This search looks for the pressure that brings the minimum optical phonon frequency of Lu (hcp) to 71.3 cm⁻¹, to within 0.5 cm⁻¹, using PBE in VASP 6.6.1. Runs are available at 0, 2, 4 and 8 GPa and at no other settings.

The search begins at 4 GPa, where the result is 75.4 cm⁻¹. That is too high, but a single run does not reveal which way to go, so a second run follows at 0 GPa. It gives 69.3 cm⁻¹.

On a linear estimate, the target lies at about 1.3 GPa. The nearest setting that can be used is 2 GPa, and it gives 71.6 cm⁻¹. That is within the tolerance, so the search ends there, after three runs.